At which biaxial strain in the (0001) plane does the volume per atom of LaYAl2O6 (R32) reach 11.12 Å³, within 0.03 Å³? We answer this with PBE calculations in VASP 6.6.1. Runs can be performed at -2, -1, 0, +1 and +2 %, but not at any intermediate setting.

The first calculation, at 0 %, yields 10.79 Å³. Because stretching a crystal usually gives it more volume, a value that is too low points toward +1 %. That run gives 10.96 Å³. A linear estimate from the last two results points to about +1.9 %, so we run at +2 % and obtain 11.13 Å³. That result meets the target of 11.12 Å³ within the tolerance, and we stop after three runs.